I looked for the biaxial strain in the (0001) plane that brings the in-plane stress of AlGaSbAs (R3m) to 1.24 GPa, within 0.30 GPa, using PET-MAD-S 1.6+D3(BJ) in UPET 0.3.1. Only -2, -1, +1 and +2 % are available as settings for the runs, so intermediate values can't be checked directly.

The first setting tried is -2 %, which gives -2.89 GPa.
As the value is too low and more stretching needs more tensile stress, the search shifts to -1 %. That run gave -1.40 GPa.
The linear estimate from the last two runs is about +0.8 %. I used the nearest available setting, +1 %, and got 1.29 GPa.
Good enough, as it's inside the tolerance, and the search ends there.

Here is the complete set of runs in the order they were made:

| strain (%) | in-plane stress (GPa) |
|---|---|
| -2 | -2.89 |
| -1 | -1.40 |
| 1 | 1.29 |